## Searching among crystals that contain iron for a prescribed degree of spin polarisation near the Fermi level

There are 12 crystals that contain iron to choose from, and the aim is a degree of spin polarisation near the Fermi level of 59.32 %, within 1.00 %. Each candidate's degree of spin polarisation near the Fermi level is computed separately at the r2SCAN level in the unnamed code. The geometries used here are those obtained from an earlier relaxation with LDA.

The candidates, together with their mean atomic mass, already known, are set out below.

| candidate | structure | mean atomic mass (u) |
|---|---|---|
| Mn2FeCoB4 | Pm | 33.49 |
| FePt | CsCl type | 125.46 |
| Mn2FeCo | Pmmm | 56.16 |
| FeCo5Pd2 | P3m1 | 70.42 |
| Fe2SeO | I-4m2 | 51.66 |
| FeCo2Pt | C2/m | 92.20 |
| Fe3NiPdPt | P3m1 | 87.95 |
| Fe3CoB2 | Fmm2 | 41.35 |
| Fe2Co3Ni3 | P-4m2 | 58.07 |
| Fe3CoNiPt | P3m1 | 80.04 |
| FeNi | CsCl type | 57.27 |
| BiFeO3 | R3c | 62.56 |

In earlier results for crystals that contain iron, the mean atomic masses and degrees of spin polarisation near the Fermi level have mostly risen together, a higher mean atomic mass usually meaning a higher degree of spin polarisation near the Fermi level. The selection follows this pattern.

The calculation for Fe2SeO, the first candidate, yields 45.05 %. As the result falls short of the target, the next candidate should have a higher mean atomic mass. Fe3NiPdPt, with 87.95 u, yields 59.83 %. This is the crystal that was looked for, and no further candidates need be examined.